## Crystals of space group I-4: selection by minimum direct gap

To identify which of 10 crystals of space group I-4 had a minimum direct gap of 2.091 eV within 0.080 eV, the candidates were calculated individually with PBE+D3 in SIESTA 5.4.2.

The following table gives the mean atomic mass of each candidate, which was known before the search began.

| candidate | mean atomic mass (u) |
|---|---|
| Ga2CdTe4 | 108.9 |
| Ga2CdSe4 | 81.1 |
| AlGa4As5 | 68.0 |
| Ga5AsP4 | 54.7 |
| Cu2HgSiSe4 | 84.0 |
| AlGa4N5 | 37.6 |
| Ga2CdS4 | 54.3 |
| LiH2N | 5.7 |
| AlGa4P5 | 46.1 |
| AlGa4Sb5 | 91.5 |

In earlier results for crystals of space group I-4, crystals whose mean atomic mass was higher mostly had a smaller minimum direct gap. Candidates were chosen with this in mind.

1. Starting with Cu2HgSiSe4, the calculation gave 0.191 eV.
2. Being too low, the result led to the choice of AlGa4P5, a crystal with a lower mean atomic mass of 46.1 u, which yielded 2.084 eV.

This crystal satisfied the requirement of 2.091 eV, and the search closed after two runs.